The aim was to find the pressure for which InCu3PdBi (P-6m2) has a lattice parameter c of 5.574 Å, to a tolerance of 0.010 Å. Calculations were carried out with MACE-MPA-0 in MACE. Runs are available at 0, 2, 4 and 8 GPa and at no other settings.

The search started at 0 GPa, where the value obtained was 5.641 Å.

The current result was too high, and given that pressure usually shortens the lattice parameters, the appropriate next setting was 2 GPa. This run returned 5.580 Å.

The result is within the tolerance, and no further runs were needed. In total the search took two runs.